On the strain along [1-100] under uniaxial stress required for a given band gap of GaIn3Se4 (P3m1)

At what strain along [1-100] under uniaxial stress does the band gap of GaIn3Se4 (P3m1) reach 0.420 eV, to within 0.020 eV? This question is addressed here by calculations with PBE+D3(BJ) in the unnamed plane-wave code. The set of settings at which calculations were possible is limited to -2.4, -1.2, 0, +1.2 and +2.4 %.

Calculated at 0 %, the value is 0.332 eV. The value lies below the target. To establish the direction in which to proceed, a second run is made at +2.4 %, with the result 0.173 eV. Drawing a straight line through the two most recent results suggests about −1.3 %. The run is therefore made at −1.2 %, the nearest available setting, and yields 0.408 eV. With this result inside the tolerance, the search is complete after three runs.